### Looking through crystals that contain silver for a set value of Fermi velocity

Which of these 9 crystals that contain silver comes to a Fermi velocity of 8.341 ×10⁵ m/s within 0.300 ×10⁵ m/s? Candidates are taken one at a time, with r2SCAN+D3(BJ)-ATM calculations in the unnamed code. Below, for each candidate, is its mean atomic mass, which is known beforehand.

| candidate | structure | mean atomic mass (u) |
|---|---|---|
| ZnAg | CsCl type | 86.6 |
| InAgTeO | P3m1 | 91.6 |
| TiAl2Ag | P4/mmm | 52.4 |
| SrAgO2 | P4/mmm | 56.9 |
| AlAgTe2 | Amm2 | 97.5 |
| Ag2Sn | antifluorite | 111.5 |
| AlCu2Ag | P-6m2 | 65.5 |
| Cu2AgSn | P-6m2 | 88.4 |
| YAgTeO | P3m1 | 85.1 |

Earlier results for crystals that contain silver show that those with a higher mean atomic mass mostly have a higher Fermi velocity, which guides the choice here. The calculation for ZnAg, the first candidate, gives 15.290 ×10⁵ m/s. Too high. Moving to a lower mean atomic mass, we try SrAgO2 (56.9 u), which gives 8.442 ×10⁵ m/s. With 8.442 ×10⁵ m/s for SrAgO2, the target of 8.341 ×10⁵ m/s is met, and the search ends after two runs.